## Density of SiC (P6_3mc) as a function of biaxial strain in the (10-10) plane

Calculations with PBEsol+D3(BJ) in VASP are carried out at several settings of biaxial strain in the (10-10) plane in order to determine where the density of SiC (P6_3mc) reaches 3.30 g/cm³, within 0.01 g/cm³. Runs can be carried out at -1, -0.5, 0, +0.5 and +1 % only.

The search begins at 0 %, where the result is 3.27 g/cm³.
The present value is too low. As stretching a crystal usually lowers its density, the appropriate next setting is -0.5 %. The calculation at this setting gives 3.30 g/cm³.
The result matches the target within the tolerance, and the workflow stops after two runs.